The lattice parameter a of InS (Pnnm) is to be brought to 4.3737 Å, within 0.0200 Å, by choosing the share of In replaced by Cd. Each run is a PBEsol calculation in VASP. We may carry out runs at 0, 6.25, 12.5 and 25 % and at no intermediate or additional settings.

We start at 6.25 % and obtain 4.2059 Å. The result is too low. To find the direction a second run is needed: at 0 % it gives 4.3836 Å.

That is close enough to the target, so we stop here. Interpolation between the runs puts the exact value of 4.3737 Å at about 0.35 %.